The aim is to identify which of 9 crystals of space group I-42d has a minimum direct gap of 0.943 eV within 0.100 eV. Candidates are calculated one after another with G0W0@HSE06 in VASP. The geometries are those obtained from an earlier relaxation with HSE06.

Known values of the mean atomic mass for the candidates are collected in the table below.

```
candidate  mean atomic mass (u)
GaAuS2                     82.7
ZnSnAs2                    83.5
ZnSiAs2                    60.8
LiGaS2                     35.2
GaCuS2                     49.3
GeSe2                      76.9
InAgSe2                    95.2
AgInTe2                   119.5
CuInS2                     60.6
```

The choice of candidates is guided by earlier results for crystals of space group I-42d, in which a higher mean atomic mass mostly goes with a smaller minimum direct gap.

As the first candidate, GaAuS2 is calculated, and its minimum direct gap comes out as 1.130 eV. This result is above the target, so a crystal with a higher mean atomic mass is taken next: InAgSe2, whose mean atomic mass is 95.2 u. It gives 0.988 eV. The search ends here, since this crystal reaches the target of 0.943 eV within the tolerance after two runs.